**Screening crystals that contain arsenic by Young's modulus**

We want to find, among 13 crystals that contain arsenic, one with a Young's modulus of 99 GPa give or take 2 GPa. Each candidate is calculated in turn using UPET 0.3.1 with PET-OMAD-S.

The table below lists the formation energy of each candidate, taken from earlier calculations.

```
candidate             formation energy (eV/atom)
InBAs2 (R3m)                                0.25
CaZn2As2 (P-3m1)                           −0.65
TaNbSbAs (Imm2)                            −0.38
In5As3P2 (R3m)                             −0.19
Al3Ga2SbAs2P2 (Cm)                         −0.35
YPtAs (half-Heusler)                       −1.13
Al8Sb3As2P3 (Pm)                           −0.32
Al2In4Sb3As3 (Pmm2)                        −0.15
AlGa3Bi2As2 (Cmm2)                         −0.08
Al2InAsP2 (I-4m2)                          −0.39
Ga5InAs6 (P3m1)                            −0.27
CuAgAs2S2 (Pmc2_1)                         −0.11
AlGaSbAs (Pc)                              −0.23
```

The search draws on a trend seen in earlier results for crystals that contain arsenic: a higher formation energy mostly comes with a lower Young's modulus.

First up is CaZn2As2. The calculation gives a Young's modulus of 89 GPa. We need to go up, so we try YPtAs, whose formation energy of −1.13 eV/atom is lower. The calculation gives 100 GPa. This is the crystal we were looking for, and the search ends here.